We want to find the thickness of a film with (010) faces that brings the mean nearest-neighbour distance of Nb3CN2 (Amm2) to 2.0588 Å, within 0.0020 Å. The mean nearest-neighbour distance is calculated with PBEsol, using Quantum ESPRESSO. Calculations can be run only at the following settings: 4.6, 9.1, 13.7 and 18.3 Å.

The first run, at 4.6 Å, gives 2.0144 Å.

The starting setting sat at the edge of what is available, and the value it produced is too low. That leaves only settings on one side. Running 9.1 Å next gives 2.0478 Å.

The value approached the target without reaching it, so the next run moves on to 18.3 Å. It gives 2.0654 Å.

With the target between the results at 9.1 Å and 18.3 Å, the run at 13.7 Å comes next and gives 2.0598 Å.

That is within the accepted range of the target, so the search finishes here.